The aim is to find, among 14 crystals of space group R3, a crystal with a maximum zone-centre phonon frequency without LO shift of 682 cm⁻¹, to within 20 cm⁻¹. Each candidate is calculated in turn with SevenNet-l3i5 in SevenNet 0.13.0. Earlier calculations give the volume per atom of each candidate:

```
candidate   volume per atom (Å³)
AlGa2InS6                   19.5
HfTiGaCuO6                  11.0
Sc2AlN3                     12.7
GeSb2O6                     13.9
LuAl3O6                      9.7
Zn3TeO6                     11.3
Li2TaNbS6                   19.4
Ga2InBiO6                   12.3
Ta2AgHO6                    12.9
Pt4Bi7Sb                    26.2
ScAl2GaO6                    9.7
In2CdGeO6                   12.5
ZnCdGe2O6                   11.1
Sc2AlGaO6                   10.7
```

I rely on a trend from earlier results for crystals of space group R3: those whose volume per atom is larger mostly have a maximum zone-centre phonon frequency without LO shift that is lower.

Starting with Ta2AgHO6, I obtain 1157 cm⁻¹.

That is too high, so I turn to a crystal with a larger volume per atom: Pt4Bi7Sb, at 26.2 Å³. It gives 148 cm⁻¹.

Drawing a straight line through the last two points, I expect the target at a volume per atom of roughly 19.2 Å³. I pick Li2TaNbS6 (19.4 Å³) and get 436 cm⁻¹.

A linear estimate places the target at about 13.6 Å³ in volume per atom. Among the remaining crystals, GeSb2O6 (13.9 Å³) is nearest. Its result is 677 cm⁻¹.

This crystal meets the target, which ends the search after four runs.